**The formation energy of crystals of space group C2/m and the search for a target value**

A formation energy of -0.5995 eV/atom, within 0.0800 eV/atom, is the target. The 13 candidates are crystals of space group C2/m, and each is calculated individually with PBEsol in GPAW.

Earlier calculations provide the mean nearest-neighbour distance of the candidates. The following table summarises them.

| candidate | mean nearest-neighbour distance (Å) |
|---|---|
| WMo2N3 | 2.1536 |
| Sn6Te2Se3S | 2.9542 |
| Ge2OF5 | 1.8447 |
| NbSb2 | 2.8338 |
| K4NiPdAs4 | 2.7346 |
| GeBiTe2 | 3.0191 |
| HfSi2GeO8 | 1.8332 |
| In2ICl | 3.0046 |
| CoGe | 2.3701 |
| NbAs2 | 2.5971 |
| Ta2NbMoC4 | 2.1909 |
| YCu3Bi2O6 | 1.9472 |
| MnCoGe2 | 2.3565 |

Earlier results for crystals of space group C2/m show that those with a larger mean nearest-neighbour distance mostly have a higher formation energy. This guides the choice of candidates.

The first calculation is for MnCoGe2. It yields a formation energy of -0.2333 eV/atom.

The result is above the target. The next candidate, WMo2N3, has a smaller mean nearest-neighbour distance of 2.1536 Å and gives -0.5474 eV/atom.

WMo2N3 gives -0.5474 eV/atom, which meets the target. In total, two runs were needed.